Among 11 crystals of space group Cm that contain phosphorus, we look for a density of 5.097 g/cm³, with a tolerance of 0.090 g/cm³. The density is calculated with LAK in VASP, one crystal after another. The mean atomic mass is already known for every candidate and is listed below.

```
candidate	mean atomic mass (u)
In2AsP	83.88
In4SbAs2P	95.23
In4As3P	89.38
Ga4As3P	66.83
Al3GaSb3P	68.37
Al4SbP3	40.33
KPH2SO3	19.02
Al4As3P	45.46
AlGaIn4As2P4	69.14
InP2N3	36.46
AlGaIn4P6	61.82
```

Earlier work on crystals of space group Cm that contain phosphorus shows that their densities mostly grow with their mean atomic masses, so the mean atomic mass of a candidate is a fair guide to its density.

We start with KPH2SO3, which gives 2.246 g/cm³. This is too low, so we go to a crystal with a higher mean atomic mass: In4As3P, whose mean atomic mass is 89.38 u. It gives 5.093 g/cm³. This crystal meets the target of 5.097 g/cm³, so the search stops after two runs.